To find a crystal among 14 crystals that contain rhenium with a mean nearest-neighbour distance of 2.73 Å (within 0.03 Å), I calculated candidates one at a time using WC in SIESTA 5.4.2. For all candidates, the mean atomic mass is known beforehand:

```
candidate           mean atomic mass (u)
Re3MoO12 (Pmmm)                       53
TiReB (Fmmm)                          82
NaReO4 (I4_1/a)                       46
NbRe3 (Cmmm)                         163
AgReO4 (I4_1/a)                       60
CrReO4 (P-43m)                        50
ReMoO6 (P4mm)                         47
ReO3 (ReO3 type)                      59
ReMoO6 (Pmm2)                         47
NbReSi (P-62m)                       102
Cd2Re2O7 (Fd-3m)                      64
BaNaRePbO6 (F-43m)                    65
Ba2NaReO6 (Fm-3m)                     58
HfRe2 (P6_3/mmc)                     184
```

Earlier results for crystals that contain rhenium show that those with a higher mean atomic mass mostly have a larger mean nearest-neighbour distance, which helps guide the choice.

1. First up is Ba2NaReO6, which gives 2.13 Å.
2. Too low. Moving to a higher mean atomic mass, the next candidate is NbRe3 at 163 u, giving 2.69 Å.
3. The last two results, joined by a straight line, reach the target at a mean atomic mass of about 170 u. So next is HfRe2, with 184 u, giving 2.73 Å.

This crystal matches 2.73 Å within tolerance, which ends the search.